### Identification of a crystal with a given electronic permittivity among crystals of two elements

It was to be determined which of 12 crystals of two elements has an electronic permittivity of 3.2 within 0.2. Candidates were calculated one after the other using VASP 6.6.1 at the PBE+D3(BJ) level. The candidates are listed below together with their band gap, taken from earlier calculations.

```
candidate  structure  band gap (eV)
CdCl2      CdI2 type          3.499
AuCl        P4_2/ncm          1.858
MgSe        wurtzite          2.728
LiBr       rock salt          5.238
WSe2        P6_3/mmc          0.863
LaI3             R-3          2.807
NaH        rock salt          3.883
CsI        CsCl type          3.878
BeCl2      CdI2 type          5.827
AgCl       rock salt          0.905
TiF4          I4/mmm          2.937
HfS2          P6_3mc          0.971
```

In earlier results for crystals of two elements, candidates with a larger band gap mostly showed a lower electronic permittivity. The search is directed accordingly.

For MgSe, calculated first, the result was 4.6.

Since the last result was too high, a candidate with a larger band gap was taken. For CdCl2 (3.499 eV), 3.5 was obtained.

Drawing a straight line through the previous two results pointed to a band gap of about 3.709 eV. Among those left, CsI (3.878 eV) was closest. Its result was 3.3.

The target of 3.2 is thus met within the tolerance, and the search is concluded after three runs.